The task is to find the biaxial strain in the (010) plane at which the in-plane stress of ZrHf2TiSi4 (Pm) reaches 2.2 GPa, within 0.4 GPa. We answer this with PET-OMAD-S calculations in UPET. In this workflow the setting can take the values -1.6, -0.8, +0.8 and +1.6 % and nothing in between.

We start at +1.6 % and obtain 3.7 GPa.

The current value is too high. Since more stretching needs more tensile stress, the next setting has to lie on the side that corrects this, which is +0.8 %. It gives 1.9 GPa. The result is within the tolerance, which ends the search.